**Target linear thermal expansion coefficient at 300 K: a search through crystals that contain fluorine**

Of 14 crystals that contain fluorine, one was sought with a linear thermal expansion coefficient at 300 K of 17.4 ×10⁻⁶/K, within 0.7 ×10⁻⁶/K. The linear thermal expansion coefficient at 300 K was calculated candidate by candidate, using PET-OMAD-S in UPET. The shear modulus of each candidate was already known from earlier calculations:

| candidate | structure | shear modulus (GPa) |
|---|---|---|
| BaF2 | fluorite | 22.2 |
| K2MgZnF6 | Fm-3m | 39.8 |
| Ba3SrF8 | Pm-3m | 24.1 |
| Rb2NaRhF6 | Fm-3m | 22.9 |
| LuOF | R-3m | 98.7 |
| K2HF | P4/mmm | 13.9 |
| NaF | rock salt | 31.3 |
| BaAgSF | P4/nmm | 27.9 |
| Rb3KF4 | Pm-3m | 15.1 |
| RbMgF3 | cubic perovskite | 44.4 |
| MgPdF6 | R-3 | 29.2 |
| AlInF6 | R-3 | 36.1 |
| RbK3F4 | Pm-3m | 16.5 |
| BaSrF4 | P4/mmm | 26.8 |

Among crystals that contain fluorine, a higher shear modulus had mostly gone with a smaller linear thermal expansion coefficient at 300 K in earlier results. The search was steered by this.

The first crystal calculated was BaF2, with a result of 20.8 ×10⁻⁶/K. Since the value was too high, the next candidate needed a higher shear modulus. NaF, at 31.3 GPa, was run and gave 35.1 ×10⁻⁶/K. Against the rule of thumb, the value for NaF moved further from the target. So the shear modulus was not the only factor, and the search continued. To bring the value down toward the target, a higher shear modulus was tried: LuOF, at 98.7 GPa, which gave 11.5 ×10⁻⁶/K. Since the value was too low, the next candidate needed a lower shear modulus. K2MgZnF6, at 39.8 GPa, was run and gave 17.7 ×10⁻⁶/K. The value fell within the tolerance, so the search ended with this crystal.